This section searches 13 films that contain oxygen for a band gap of 3.36 eV, with a tolerance of 0.20 eV. Each candidate is calculated in turn with r2SCAN using the unnamed plane-wave code.

Earlier calculations provide the mean nearest-neighbour distance for all candidates. These values are collected below.

\begin{tabular}{lrrr}
\hline
candidate & crystal structure & film & mean nearest-neighbour distance (Å) \\
\hline
ScVO4(001) & I4\_1/a & 13.2 Å & 1.7897 \\
HfO2(001) & P2\_1/c & 13.1 Å & 2.0210 \\
Mg2Sc6O(111) & Fm-3m & 20.8 Å & 2.4390 \\
AlWO4(010) & P2\_1/c & 6.8 Å & 1.8442 \\
SnSiO4(110) & C222\_1 & 5.1 Å & 1.6964 \\
V2Cd2O7(110) & C2/m & 5.5 Å & 1.7920 \\
GaCuO2(11-20) & R-3m & 5.9 Å & 1.8519 \\
LiTiO2(100) & I4\_1/amd & 8.1 Å & 1.9771 \\
Sr2CuO3(001) & Immm & 6.3 Å & 2.1421 \\
CaO2(010) & C2/c & 8.9 Å & 1.7616 \\
La2MgMnO6(11-20) & R-3 & 5.5 Å & 1.9567 \\
ScPO4(100) & I-4 & 5.7 Å & 1.6070 \\
MgAlInO4(11-20) & R3m & 5.0 Å & 1.8955 \\
\hline
\end{tabular}

Within films that contain oxygen, earlier results link a larger mean nearest-neighbour distance to a smaller value of band gap in most cases. The candidates are chosen accordingly.

1. For V2Cd2O7(110), the first candidate, the calculation gives 3.06 eV.
2. This result is too low, so the next candidate has a smaller mean nearest-neighbour distance: CaO2(010), with 1.7616 Å. It gives 2.59 eV.
3. Against the rule of thumb, the result for CaO2(010) lies further from the target. The mean nearest-neighbour distance alone does not determine the outcome, so the search proceeds. To raise the value, the next candidate is SnSiO4(110), with a smaller mean nearest-neighbour distance of 1.6964 Å. Its result is 3.40 eV.

The crystal therefore meets the requirement, and no further candidate is examined.